Which strain along [001] under uniaxial stress gives Pt3IrSi4 (Pm) the right density

The question here is at which strain along [001] under uniaxial stress the density of Pt3IrSi4 (Pm) reaches 12.293 g/cm³, within 0.007 g/cm³. We'll answer it with PBE calculations in CP2K 2026.2. We can only run it at -3, -2, -1 and 0 %, so those are the settings to pick from.

The first run, at 0 %, gives 12.244 g/cm³.

The value so far is too low, and we know that stretching a crystal usually lowers its density. That points us to -1 %, which gives 12.289 g/cm³.

This is close enough to 12.293 g/cm³, within the tolerance, so the search is done after two runs.